Among 10 crystals of three elements, a crystal is sought whose effective hole mass is 0.63 mₑ ± 0.05 mₑ. Candidates are calculated one by one with revPBE in Quantum ESPRESSO. The geometries were taken from a prior relaxation with PBE. Earlier calculations give the following values of minimum direct gap for the candidates.

<table>
<tr><th>candidate</th><th>structure</th><th>minimum direct gap (eV)</th></tr>
<tr><td>Na3Li3Sb2</td><td>P3m1</td><td>0.98</td></tr>
<tr><td>Y2ZnO4</td><td>R3m</td><td>2.45</td></tr>
<tr><td>ScInN2</td><td>R-3m</td><td>2.37</td></tr>
<tr><td>ZnSiN2</td><td>P3m1</td><td>0.65</td></tr>
<tr><td>Zn2TeSe</td><td>P3m1</td><td>0.55</td></tr>
<tr><td>YNbO4</td><td>P-4m2</td><td>2.12</td></tr>
<tr><td>Na3Li3As2</td><td>P3m1</td><td>0.73</td></tr>
<tr><td>NbAlO4</td><td>I4_1/a</td><td>3.08</td></tr>
<tr><td>Na3Li3P2</td><td>P3m1</td><td>1.17</td></tr>
<tr><td>ScAlN2</td><td>R-3m</td><td>2.61</td></tr>
</table>

In earlier results for crystals of three elements, the effective hole mass mostly rises with the minimum direct gap: a larger minimum direct gap goes with a larger effective hole mass. The candidates are chosen accordingly. Run 1: NbAlO4, 1.07 mₑ. Too high. Next: Y2ZnO4, with a smaller minimum direct gap (2.45 eV). Result: 2.62 mₑ. The result for Y2ZnO4 runs counter to the expected trend and moves away from the target, which shows that more than the minimum direct gap is involved. Further candidates are calculated. Since the value lies above the target, ZnSiN2 is chosen for its smaller minimum direct gap of 0.65 eV. It yields 0.61 mₑ. This crystal is the one sought, and the search ends after three runs.